# Finding the pressure that gives KNbO3 (R3m) a chosen minimum direct gap

At what pressure does the minimum direct gap of KNbO3 (R3m) reach 2.79 eV, within 0.01 eV? We answer this with calculations using PBEsol in VASP. Only the following settings are available for runs: 0, 2, 4 and 6 GPa.

At 0 GPa, the starting point, the result is 3.00 eV. The result at the extreme setting exceeds the target, which leaves settings on a single side. Of these, 2 GPa is the next to run, and it returns 2.88 eV. The linear estimate from the last two runs is about 3.5 GPa. The nearest setting we can use is 4 GPa, and it yields 2.79 eV. That is within the tolerance, and the search is complete.

It helps to see all the runs together. The table gives them in the order in which they were done.

| pressure (GPa) | minimum direct gap (eV) |
|---|---|
| 0 | 3.00 |
| 2 | 2.88 |
| 4 | 2.79 |